The study seeks the biaxial strain in its plane at which WMoSe2S2 (single layer) has a minimum direct gap of 1.362 eV, within 0.009 eV. We run PBE in GPAW 26.7.0 to find it. Runs are available at 0, +0.75, +1.5 and +2.25 % and at no other setting.

At +2.25 %, the first calculation yields 1.300 eV.

With the first run at an end setting already too low, the search continues in the one direction left open. It tries +1.5 % and obtains 1.362 eV. That meets the target of 1.362 eV within the tolerance, and the search stops after two runs.